Using r2SCAN as run in VASP 6.6.1, calculations are performed for Pd6GeBi (R-3m) at several values of the biaxial strain in the (0001) plane until its volume per atom lies within 0.04 Å³ of 16.76 Å³. Runs can be carried out only at -1.5, 0, +1.5 and +3 %, so the answer has to be found among these settings.

Starting at 0 %, the calculation returns 16.19 Å³.

So far the value is too low. Since stretching a crystal usually gives it more volume, the next setting should lie on the side that corrects this, and +1.5 % was chosen. It gave 16.46 Å³.

A linear estimate from the last two points puts the target at roughly +3.2 %. The next run is therefore made at +3 %, the nearest available setting, and gives 16.76 Å³.

This is close enough to the target to end the search, which took three runs in total.